## A search among crystals of three elements for a crystal with a given transverse speed of sound

We look for a crystal among 8 crystals of three elements whose transverse speed of sound is 1.78 km/s, to within 0.08 km/s. Each candidate is calculated separately with PBEsol, using VASP 6.6.1. The following table gives, for each candidate, the volume per atom as found in earlier calculations.

| candidate | structure | volume per atom (Å³) |
|---|---|---|
| KSnBi | P6_3mc | 37.736 |
| CsK3H4 | Pm-3m | 24.861 |
| ScIn2N3 | Immm | 12.153 |
| NaInF4 | R-3m | 12.804 |
| ZrHf3N4 | P-6m2 | 11.453 |
| ZrMoN | P3m1 | 13.802 |
| Ga2TeSe2 | I4_1md | 28.172 |
| HfTi3N2 | Amm2 | 12.799 |

To guide the choice, we rely on a trend seen in earlier results for crystals of three elements: where the volume per atom is larger, the transverse speed of sound is mostly lower.

The first calculation, for ZrHf3N4, gives 3.79 km/s.

We are above the target and go to a larger volume per atom: the calculation for Ga2TeSe2, with a volume per atom of 28.172 Å³, yields 1.79 km/s.

The search is complete: this is the crystal we were after, found after two runs.